# Progress on adjusting pressure to bring the lattice parameter a of TaWMo2C4 (P3m1) to a target value

At which pressure does TaWMo2C4 (P3m1) reach a lattice parameter a of 2.909 Å, within 0.001 Å? We settle this with PBEsol calculations done in GPAW 26.7.0. The calculations can be done at 0, 1.5, 3 and 4.5 GPa and at no other settings.

The search begins at 0 GPa, with a result of 2.922 Å.

Our current value was too high. Physics helps here: pressure usually shortens the lattice parameters. That fixes the side of the next setting, 3 GPa, and the run there gave 2.913 Å.

A linear estimate from the two most recent runs gives about 4.3 GPa. The nearest available setting is 4.5 GPa, which yields 2.909 Å.

That meets the target of 2.909 Å within the tolerance, which ends the search after three runs.